## Setting the elastic constant C44 of C (diamond): a search over pressure

C (diamond): the pressure is sought at which the elastic constant C44 equals 597 GPa within 2 GPa. Runs use PBEsol in VASP 6.6.1. The available settings are limited to 0, 3, 6, 9 and 12 GPa.

First run, at 0 GPa: 572 GPa. The first run used the setting at one end of the range, and its value came out too low. That leaves only the settings on one side, so 3 GPa is tried next. It gives 581 GPa. By a linear estimate the target lies at about 8.3 GPa. The next run is at the nearest available setting, 9 GPa: 597 GPa. This is within tolerance. The search ends.

Runs, in order of execution:

```
pressure (GPa)  C44 (GPa)
0                     572
3                     581
9                     597
```